At which strain along [001] under uniaxial stress does the uniaxial stress of BaSrZr2O6 (Amm2) reach -2.042 GPa, within 0.400 GPa? We answer this with SevenNet-0 calculations in SevenNet. The calculations are limited to a fixed set of settings, namely -2.4, -1.2, +1.2 and +2.4 %.

At +2.4 %, the starting point, the result is 4.090 GPa. It is well established that more stretching needs more tensile stress. With the current value too high, the sensible next choice is +1.2 %, and it yields 2.091 GPa. A linear estimate from the last two results puts the target near -1.3 %. We therefore run at -1.2 %, the closest available setting, and obtain -2.235 GPa. With the result inside the tolerance around the target of -2.042 GPa, the search is complete.